Using VASP 6.6.1 with PBE, we search for the biaxial strain in the (001) plane at which the density of Al2BAsN4 (Pm) comes to 4.078 g/cm³ within 0.006 g/cm³. Runs can be carried out at -0.75, 0, +0.75 and +1.5 % but not in between or beyond these settings.

At 0 %, the starting point, the result is 4.159 g/cm³.

It is well established that stretching a crystal usually lowers its density. With the current value too high, the sensible next choice is +1.5 %, and it yields 4.076 g/cm³. This is close enough to the target of 4.078 g/cm³, within the tolerance, and the search ends after two runs.